### The volume per atom of SnO (Cmce) as the pressure is varied

This section finds the pressure that gives SnO (Cmce) a volume per atom of 16.1 Å³, within 0.1 Å³. All runs used rev-vdW-DF2 as implemented in VASP. Only 0, 2, 4 and 6 GPa are available as settings for the runs.

We started at 0 GPa. This gives 18.0 Å³. It is known that pressure lowers the volume per atom. The result so far was too high, so the next setting was 4 GPa. This gave 16.0 Å³. This is within the tolerance, and the search ends.